**Share of As replaced by P as a control on the shear modulus of AlGaIn2As4 (Pmm2)**

At which share of As replaced by P does the shear modulus of AlGaIn2As4 (Pmm2) come to 35.1 GPa, within 0.4 GPa? Calculations with PBE in VASP are used to answer this. Only the settings 0, 25, 50, 75 and 100 % were available for the runs.

With the setting at 75 %, the first result is 36.9 GPa. This is too high, and one run does not show which way to go, so a second run is made at 100 %. It gives 38.7 GPa. The last two runs, joined by a straight line, point to about 50 %. The run is made at 50 %, the nearest available setting, with a result of 35.0 GPa. With this value inside the tolerance, the search stops after three runs.